### Solution: choosing among crystals that contain aluminium by bulk modulus

Here the candidates are 13 crystals that contain aluminium, and the target is a bulk modulus of 196.2 GPa within 6.0 GPa. We compute it with PET-MAD-S 1.6 in UPET 0.3.1 for one crystal at a time.

The table below lists the formation energy for each candidate, taken from earlier calculations.

| candidate | structure | formation energy (eV/atom) |
|---|---|---|
| NaAlTe2 | I-42d | -0.8545 |
| LuAl2GaS6 | R3 | -1.3118 |
| AlPt7 | Fm-3m | -0.3472 |
| Lu4AlGaIn4N10 | Pm | -0.9325 |
| AlGa4As5 | I-4m2 | -0.4781 |
| AlIn2AsP2 | Cm | -0.4713 |
| AlCuBrN | I2_12_12_1 | -0.6623 |
| AlAgTe2 | R-3m | -0.2989 |
| Al2In2Bi3P | Pmm2 | -0.1095 |
| AlGaIn2Sb2As2 | P-4m2 | -0.3132 |
| GaAlN2 | Pmn2_1 | -1.1623 |
| Y2Al3As2 | C2/m | -0.7535 |
| Al3Ga3Bi2Sb3As | Cm | -0.2010 |

Previous results for crystals that contain aluminium indicate that the bulk modulus is mostly lower when the formation energy is higher. That helps us choose among the candidates.

Our first candidate, AlGaIn2Sb2As2, gives 52.7 GPa.

The result is below target, so GaAlN2, with a lower formation energy of -1.1623 eV/atom, is next. It gives 194.3 GPa.

After two runs, GaAlN2 gives 194.3 GPa and meets the target, so we stop.